Here, MEAM calculations in LAMMPS 22 Jul 2025 locate the biaxial strain in the (10-10) plane that gives Mg (hcp) a minimum optical phonon frequency of 130.63 cm⁻¹ to within 0.90 cm⁻¹. Runs are possible at -1.5, 0, +1.5 and +3 % only.

The initial setting is -1.5 %, and the result is 141.63 cm⁻¹. The first result, from a setting at the end of the range, lies above the target. The remaining settings all lie on one side, and the search picks 0 % from them. This run returns 139.08 cm⁻¹. The last step moved the right way but not far enough, so the next run goes further, to +1.5 %. It gives 131.01 cm⁻¹. This meets the target of 130.63 cm⁻¹ within the tolerance, so no further run follows.